Target: a defect formation energy of 1.01 eV, within 0.03 eV. Candidates: 10 hydrogen interstitials in crystals that contain antimony. Each is calculated in turn with PET-OMat-S in UPET. Earlier calculations give the maximum shift of a host atom for every candidate. The table lists them.

<table>
<tr><th>candidate</th><th>crystal structure</th><th>defect</th><th>max. shift of a host atom (Å)</th></tr>
<tr><td>Al2SbAs</td><td>R3m</td><td>H interstitial, cell of 29 atoms</td><td>0.56</td></tr>
<tr><td>La5Sb3</td><td>P6_3/mcm</td><td>H interstitial, cell of 33 atoms</td><td>0.04</td></tr>
<tr><td>Ga2In3Sb2As3</td><td>R3m</td><td>H interstitial, cell of 31 atoms</td><td>0.53</td></tr>
<tr><td>NiSbTe4</td><td>P2/m</td><td>H interstitial, cell of 25 atoms</td><td>0.52</td></tr>
<tr><td>LaSb2</td><td>Cmce</td><td>H interstitial, cell of 25 atoms</td><td>0.46</td></tr>
<tr><td>LiSb</td><td>P4/mmm</td><td>H interstitial, cell of 33 atoms</td><td>0.08</td></tr>
<tr><td>Al2InSb3</td><td>I-4m2</td><td>H interstitial, cell of 31 atoms</td><td>0.49</td></tr>
<tr><td>CaCuSb</td><td>P6_3/mmc</td><td>H interstitial, cell of 25 atoms</td><td>0.28</td></tr>
<tr><td>Ga2SbAs</td><td>R3m</td><td>H interstitial, cell of 33 atoms</td><td>0.48</td></tr>
<tr><td>AlSb</td><td>wurtzite</td><td>H interstitial, +2.25% biaxial strain in the (0001) plane, cell of 37 atoms</td><td>0.86</td></tr>
</table>

Earlier results cover hydrogen interstitials in crystals that contain antimony. Within this group, the defect formation energy is mostly higher when the maximum shift of a host atom is larger. This trend guides the next choice. The first candidate is the H interstitial in LaSb2. Its defect formation energy comes out as 0.38 eV. The result falls short. The search moves to a larger maximum shift of a host atom. The candidate is the H interstitial in AlSb, at 0.86 Å. The result is 1.05 eV. The last result is too high. A crystal with a smaller maximum shift of a host atom is next. This is the H interstitial in Al2SbAs, with a maximum shift of a host atom of 0.56 Å. It gives 1.15 eV. The rule of thumb fails for the H interstitial in Al2SbAs. Its result lies further from the target. Other factors besides the maximum shift of a host atom matter. Since the value is too high, the H interstitial in Al2InSb3 follows. Its maximum shift of a host atom of 0.49 Å is smaller. The calculation gives 1.02 eV. The condition is fulfilled by this crystal. No further candidates are examined.